Using GPAW 26.7.0 with PBE, the maximum gap near the Fermi level is calculated for one candidate at a time, to find which of 14 point defects in crystals that contain silicon has a value of 1.70 eV, within 0.10 eV. The table below lists the distance to the site's neighbours of each candidate, taken from earlier calculations.

```
candidate  crystal structure                                                              defect  mean distance to neighbours (Å)
SiGe2                   C2/m                                           B-doped, cell of 24 atoms                           2.1535
BaNa2Si4                Ima2                                          Ca-doped, cell of 28 atoms                           3.5589
Si2GeC                 I-42d                                          As-doped, cell of 32 atoms                           2.4227
Si                   diamond                                          In-doped, cell of 32 atoms                           2.5481
Si2N2O                Cmc2_1                                                            8.33% Bi                           2.1641
Si3Ge                   P3m1                                          Al-doped, cell of 48 atoms                           2.4430
Si3Ge2                  R-3m                                          Sb-doped, cell of 30 atoms                           2.6408
SiPbC2                   R3m  Sb-doped, −1% biaxial strain in the (0001) plane, cell of 28 atoms                           2.1289
Si6Ge5Sn                  Cm                                           O-doped, cell of 24 atoms                           2.5247
SiGeSnN4                  Cm                                          Sb-doped, cell of 28 atoms                           2.1120
Si5Ge2Sn                 R3m                                          Sb-doped, cell of 32 atoms                           2.6008
HfSiO4                 I-4m2    B-doped, +1% biaxial strain in the (001) plane, cell of 24 atoms                           1.4668
SiC                   P6_3mc                                                             4.17% P                           1.8337
Si3Ge7                   R3m                                           B-doped, cell of 30 atoms                           2.1448
```

Earlier results for point defects in crystals that contain silicon show that those with a larger distance to the site's neighbours mostly have a lower value of the maximum gap near the Fermi level. This was used to guide the choice of candidates.

The first candidate is As-doped Si2GeC, and its maximum gap near the Fermi level comes out as 0.24 eV.

This is too low, so the next candidate has a smaller distance to the site's neighbours: SiC with 4.17% P, with 1.8337 Å. It gives 1.73 eV.

This result is close enough to the target of 1.70 eV, so the search ends with this crystal after two runs.